Using LDA in CP2K, candidates from 13 crystals of space group P3m1 are calculated one after the other until one has a minimum direct gap within 0.10 eV of 2.84 eV. No relaxation was part of these runs. The structures had already been relaxed with PBE.

For guidance, the table gives the known mean atomic mass of every candidate.

```
candidate   mean atomic mass (u)
ZnCd2SeS2                  72.22
Mg3Zn2CdO6                 34.34
MgZnCdO3                   41.68
AlIn2AsP2                  65.58
Al2GaN3                    27.62
Si3PbC4                    42.44
AlBN2                      16.45
Mg2ZnTe2S                  66.88
AlGaBP3                    33.41
Cd3SeS2                    80.05
Cd2SeS                     83.96
ZnCdHgS3                   79.09
GaAl3N4                    25.84
```

Previous data on crystals of space group P3m1 link a higher mean atomic mass to a smaller minimum direct gap in most cases, and that steers which candidate comes next.

The search starts with AlGaBP3, whose minimum direct gap comes out at 0.71 eV. Below target, so the next pick is AlBN2, whose mean atomic mass, 16.45 u, is lower. Result: 5.05 eV. The two most recent results, joined by a straight line, point to a mean atomic mass of roughly 25.09 u. GaAl3N4, with 25.84 u, is the nearest remaining candidate, and its calculation gave 3.20 eV. The linear estimate from the last two results is a mean atomic mass of about 27.67 u. Of the crystals left, Al2GaN3, at 27.62 u, is nearest, and it gives 2.78 eV. Found it. This crystal meets the tolerance after four runs.